## Search over share of La replaced by Y for a target shear modulus of LaS (rock salt)

Wanted is the share of La replaced by Y at which the shear modulus of LaS (rock salt) comes to 29.3 GPa, give or take 0.2 GPa. The answer comes from calculations with PET-OMAD-S in UPET. The available settings are limited to 0, 25, 50, 75 and 100 %.

At 50 %, the first calculation gives 33.5 GPa. The result is too high, and one run cannot show the direction. So the next run is at 75 %, which gives 35.4 GPa.

That moved away from the target. So the search turns to the other side, at 0 %, which gives 29.4 GPa. The run at 0 % gives 29.4 GPa, which meets the target. The search took three runs.